It was to be found at which strain along [100] under uniaxial stress the band gap of YScTa2O8 (P2) comes to 3.936 eV, within 0.010 eV. For this, calculations were run with LDA in VASP 6.6.1. Runs can only be carried out at the following settings: -1.5, -0.75, 0, +0.75 and +1.5 %.

A value of 4.070 eV was obtained from the first run, at -0.75 %. Too high a value was obtained, and one run does not show which way to go. A second run at 0 % gave 4.000 eV. From a straight line through the last two runs, the target is expected at about +0.69 %. The closest available setting is +0.75 %, and it gave 3.939 eV. The target of 3.936 eV is met within the tolerance, so no further runs were needed.